### Target volume per atom for Zr3Hf2TiN6 (Cm): search over biaxial strain in the (001) plane

Task: find the biaxial strain in the (001) plane at which the volume per atom of Zr3Hf2TiN6 (Cm) reaches 11.433 Å³, within 0.010 Å³. Each run calculates the volume per atom with PBEsol in VASP. Calculations can be run at 0, +0.5, +1 and +1.5 % and at no other settings.

Starting at 0 %, the result is 11.283 Å³. The value is too low, and stretching a crystal usually gives it more volume. The next setting is therefore +1 %, with a result of 11.439 Å³. The tolerance is met, which completes the search after two runs. Interpolated setting for exactly 11.433 Å³: about +0.962 %.